## Searching crystals that contain scandium for a chosen maximum zone-centre phonon frequency without LO shift

Here are 13 crystals that contain scandium. We want one whose maximum zone-centre phonon frequency without LO shift comes to 1310.4 cm⁻¹, within 30.0 cm⁻¹. Candidates are calculated one after another with MACE-MPA-0 in MACE 0.3.16.

The mean nearest-neighbour distance of every candidate is known from previous calculations. Here they are.

```
candidate	mean nearest-neighbour distance (Å)
La3ScN (Pm-3m)	2.7963
Sc4GaN5 (I4/m)	2.2109
YSc2AlN4 (R3m)	2.2250
Sc2In2BN5 (R3m)	2.1876
LaSc2BiO6 (P-3m1)	2.1441
ScTiIn2O6 (I4/m)	2.0630
Sc5InN6 (C2/m)	2.2366
ScTe (NiAs type)	2.9484
ScPb2BiO6 (Amm2)	2.1593
Sc2BC2 (I4/mmm)	1.7704
LuScTa2O8 (C2)	1.9614
Y6ScBN8 (P2/m)	2.2744
ScSbO4 (I4_1/amd)	1.9383
```

Earlier results for crystals that contain scandium show a pattern. Those with a larger mean nearest-neighbour distance mostly have a lower maximum zone-centre phonon frequency without LO shift. That helps steer the search. First up is ScPb2BiO6, with a result of 570.0 cm⁻¹. The result falls short. We turn to a crystal with a smaller mean nearest-neighbour distance: Sc2BC2, at 1.7704 Å. Its result is 1326.1 cm⁻¹. It lies within the tolerance, so this is the crystal that was sought. The search took two runs.